A crystal with a chosen maximum zone-centre phonon frequency without LO shift, picked from crystals of space group Pm

This entry searches 11 crystals of space group Pm for one with a maximum zone-centre phonon frequency without LO shift of 739.9 cm⁻¹, within 30.0 cm⁻¹. Candidates are calculated one by one with PET-MAD-S 1.6 in UPET. Known mean atomic mass for each candidate:

| candidate | mean atomic mass (u) |
|---|---|
| K2GeSnI6 | 103.09 |
| GaIn3N4 | 58.78 |
| GaAuAsP | 93.15 |
| MgHg3SeS3 | 100.15 |
| Si5Ge4PbC2 | 55.18 |
| Si3Pb3N8 | 58.42 |
| Zr3Hf5Si8 | 86.93 |
| Pt8Si5Ge3 | 119.93 |
| Ti4Pd3PtSi8 | 58.16 |
| Si2Pb3C3 | 89.23 |
| Al2Ga4SbN5 | 43.72 |

For crystals of space group Pm, earlier results indicate that the maximum zone-centre phonon frequency without LO shift is mostly lower where the mean atomic mass is higher. The search uses this to decide which candidate to try.

Starting with GaAuAsP gives a maximum zone-centre phonon frequency without LO shift of 362.4 cm⁻¹. Too low. Next is a crystal with a lower mean atomic mass, Zr3Hf5Si8 at 86.93 u. Result: 412.6 cm⁻¹. A linear estimate from the last two results gives a mean atomic mass of about 46.38 u. The nearest candidate left is Al2Ga4SbN5 (43.72 u). Result: 750.2 cm⁻¹. This crystal meets the target. Done.